For TaSi4C5 (P3m1), the question is which biaxial strain in the (0001) plane gives a mean nearest-neighbour distance of 1.9225 Å, to within 0.0010 Å. It is answered with PET-OMat-S calculations in UPET. Runs can be performed only at -1.5, -0.75, 0, +0.75 and +1.5 %.

The search starts at +0.75 %, which gives 1.9251 Å. -0.75 % is chosen next because the value is too high and stretching a crystal usually moves its atoms apart. It gives 1.9141 Å. Since the results at -0.75 % and +0.75 % bracket the target, 0 % is tried next and gives 1.9219 Å. That is close enough to 1.9225 Å, and the search finishes here.